# The biaxial strain in the (0001) plane at which SnS2 (CdI2 type) reaches the target mean nearest-neighbour distance

The task is to determine the biaxial strain in the (0001) plane that brings the mean nearest-neighbour distance of SnS2 (CdI2 type) to 2.5683 Å ± 0.0008 Å, by calculations with PBE+D3(BJ) in Quantum ESPRESSO 7.5. Results can be obtained at -1.5, -1, -0.5 and 0 %, but not at intermediate settings.

The search begins at 0 %, which gives 2.5830 Å.
The value so far is too high. Since stretching a crystal usually moves its atoms apart, the next setting is −0.5 %. It gives 2.5778 Å.
A linear estimate from the last two results puts the target near −1.41 %. The closest setting available, −1.5 %, gives 2.5678 Å.
This is within the tolerance, and the search ends.